Our question is which of 8 crystals that contain iridium has a maximum zone-centre phonon frequency without LO shift equal to 236 cm⁻¹, within a tolerance of 2 cm⁻¹. We answer it by calculating one candidate at a time, with PET-OMAD-S in UPET.

The following table gives the mean nearest-neighbour distance for every candidate. These values were obtained in earlier calculations.

```
candidate          mean nearest-neighbour distance (Å)
IrRuGe2 (Pmc2_1)                                2.4685
NiIrRu2 (P-6m2)                                 2.5718
AgIrRu2 (Pmmm)                                  2.6280
Ti2IrMo (Heusler)                               2.6746
ZrZnIr2 (Heusler)                               2.7123
NbIr6Mo (P-6m2)                                 2.7052
IrRu (WC type)                                  2.6619
IrRu (P4/mmm)                                   2.6836
```

It helps to know a trend seen in earlier results for crystals that contain iridium: a larger mean nearest-neighbour distance usually comes with a lower maximum zone-centre phonon frequency without LO shift. We rely on this trend when picking candidates. We begin with ZrZnIr2. Its maximum zone-centre phonon frequency without LO shift comes out as 216 cm⁻¹. We are below the target, so we look for a smaller mean nearest-neighbour distance. The choice falls on IrRu (WC type), with 2.6619 Å, which gives 237 cm⁻¹. We have found a suitable crystal: IrRu (WC type), with 237 cm⁻¹. This took two runs altogether.